This search fixes the strain along [010] under uniaxial stress for which GeSnO4 (Cmmm) reaches a maximum zone-centre phonon frequency without LO shift of 913.48 cm⁻¹, give or take 2.00 cm⁻¹. Calculations: rigid-ion Morse, LAMMPS. The only settings we can calculate are -1.5, -0.75, 0, +0.75 and +1.5 %.

First run at +1.5 %: 901.46 cm⁻¹. The first run uses a setting at the edge of the range and falls short. With settings left on one side only, the search moves to 0 %, which yields 917.36 cm⁻¹. The runs at 0 % and +1.5 % enclose the target. At +0.75 %, between the two, we obtain 908.83 cm⁻¹. The target of 913.48 cm⁻¹ lies between the results for 0 % and +0.75 %, which are neighbouring settings, but neither result falls within the tolerance. The closest is 0 %, with 917.36 cm⁻¹. A straight line between the two results reaches the target at about +0.34 %. The search ends without a match.